Selecting among crystals that contain sulfur by density

Among 14 crystals that contain sulfur, the one with a density of 4.4 g/cm³, within 0.1 g/cm³, was sought by calculating one candidate after another with r2SCAN in GPAW. The mean atomic mass, already known for each candidate, is listed in the following table.

```
candidate           structure  mean atomic mass (u)
Ba2Ag2CS                P-6m2                 89.08
GeS                 rock salt                 52.34
MnSO4                    Cmcm                 25.17
KNbS3        cubic perovskite                 45.64
ZnCd2SeS2               I-4m2                 72.22
ZnBeS2                  P-4m2                 34.63
Zn2Cd2SeS3               P3m1                 66.34
Zn6Te5S                  P31m                 88.53
Mg2ZnCdSeS3                Cm                 50.19
Zn3CdTe2S2               P3m1                 78.48
KS                  rock salt                 35.58
ZnCd3Se2S2                 Cm                 78.08
ZnAlGaS4                  I-4                 41.48
Rh3Pb2S2                 R-3m                112.46
```

Since earlier results for crystals that contain sulfur mostly pair a higher mean atomic mass with a higher density, candidates were chosen with this in mind.

Zn3CdTe2S2 is taken first, and its density comes to 5.2 g/cm³.

To bring the value down, the search moves to a lower mean atomic mass and takes Zn2Cd2SeS3 (66.34 u), which gives 4.8 g/cm³.

A straight line through the last two results puts the target at a mean atomic mass of about 54.20 u. Of the candidates left, GeS comes nearest, at 52.34 u, and it gives 4.5 g/cm³.

This is the crystal the search was looking for, so no further candidates were examined.